Which thickness of a film with (11-20) faces gives Sb (R-3m) a mean nearest-neighbour distance of 2.8919 Å, within 0.0008 Å? Calculations with PBE in VASP settle this. We can run the calculations only at 4.4, 8.8, 13.1 and 17.5 Å.

We begin with 8.8 Å, which gives 2.8874 Å. Since the value is too low and one point gives no direction, we add a run at 4.4 Å, which yields 2.8914 Å. This meets the target of 2.8919 Å within the tolerance, which ends the search after two runs.